# Finding the biaxial strain in the (0001) plane that gives HfRe2 (P6_3/mmc) a chosen maximum zone-centre phonon frequency without LO shift

Let's find the biaxial strain in the (0001) plane at which the maximum zone-centre phonon frequency without LO shift of HfRe2 (P6_3/mmc) hits 256.62 cm⁻¹, within 1.00 cm⁻¹. We use the unnamed code with r2SCAN for each run. The settings we can run are -0.75, 0, +0.75 and +1.5 %, and those are the only ones available to us.

We begin at +0.75 %, which gives 243.02 cm⁻¹.

Too low so far, and one run doesn't tell us the direction. We try -0.75 % next and get 256.41 cm⁻¹. That falls within the tolerance, so we are done.